Ba2HfTiO6 (P4/mmm): adjusting shear strain between [110] and [001] to reach a target minimum direct gap

We look for the shear strain between [110] and [001] that brings the minimum direct gap of Ba2HfTiO6 (P4/mmm) to 2.363 eV, within 0.005 eV, calculating each setting with r2SCAN in VASP 6.6.1. The settings available for the runs are 0, +1.2, +2.4 and +3.6 %, and no others.

The search opens with a run at 0 %, which gives 2.388 eV. The value from the first run, made at the extreme setting, is too high. With only one direction left, we take +2.4 % next. The result is 2.330 eV. A linear estimate based on the last two runs gives +1.0 %. Next is +1.2 %, the closest available setting, with a result of 2.364 eV. The run at +1.2 % gives 2.364 eV, which meets the target of 2.363 eV. The search ends here after three runs.